In this example we search 9 crystals of space group P3m1 for one with a band gap of 1.50 eV, within 0.08 eV. Each candidate's band gap is calculated in turn with HSE12 in VASP 6.6.1. Note for beginners: the structures were not relaxed with the same method. That step was done beforehand with r2SCAN. We can make use of the mean atomic mass, which is known for every candidate and given in this table.

<table>
<tr><th>candidate</th><th>mean atomic mass (u)</th></tr>
<tr><td>Si4GeC5</td><td>24.5</td></tr>
<tr><td>Si4SnC5</td><td>29.1</td></tr>
<tr><td>SrGaSiH</td><td>46.6</td></tr>
<tr><td>B3AsP2</td><td>28.2</td></tr>
<tr><td>Ga4In2Sb3As3</td><td>91.5</td></tr>
<tr><td>B3Sb2As</td><td>58.5</td></tr>
<tr><td>ZrSi4C5</td><td>26.4</td></tr>
<tr><td>Al2Ga4Sb3As3</td><td>76.9</td></tr>
<tr><td>Si3GeC4</td><td>25.6</td></tr>
</table>

Earlier results for crystals of space group P3m1 show that those with a higher mean atomic mass mostly have a smaller band gap. We use this to guide our choice.

1. The search starts with Al2Ga4Sb3As3, for which we obtain 0.77 eV.
2. That falls short of the target, so we choose a candidate with a lower mean atomic mass, namely B3Sb2As at 58.5 u. The calculation gives 1.50 eV.

That falls within the tolerance, so the search among the crystals is complete.